**Finding the strain along [010] under uniaxial stress that gives InAlN2 (Pna2_1) a desired minimum direct gap**

Calculations with r2SCAN in VASP are used to determine the strain along [010] under uniaxial stress at which InAlN2 (Pna2_1) reaches a minimum direct gap of 2.077 eV, allowing a deviation of 0.004 eV. Calculations are available only at -1, 0, +1 and +2 %, so the answer can be given only in terms of these settings.

The first setting tried is 0 %, which gives 2.070 eV. The value lies below the target, but one run alone cannot show which way to go, and a second run at -1 % therefore follows. It gives 2.079 eV. The result is thus within the tolerance, which concludes the search after two runs. If one interpolates between the runs, exactly 2.077 eV is expected at about -0.78 %.